At what pressure does the lattice parameter b of Al3B5As8 (Pm) come to 3.4224 Å, within 0.0030 Å? This is answered by calculations with rev-vdW-DF2, carried out in VASP. The settings covered by the runs are 0, 2, 4 and 6 GPa. No other settings can be checked with this data.

The first setting tried is 0 GPa, and the result is 3.4867 Å.

Because pressure usually shortens the lattice parameters, a value that is too high tells us which side to search next. The next setting is 2 GPa, with a result of 3.4642 Å.

From a straight line through the last two points, the target lies at about 5.7 GPa. The run at 6 GPa, which is closest to that, gives 3.4213 Å.

That lies close enough to the target of 3.4224 Å, so no further runs are needed.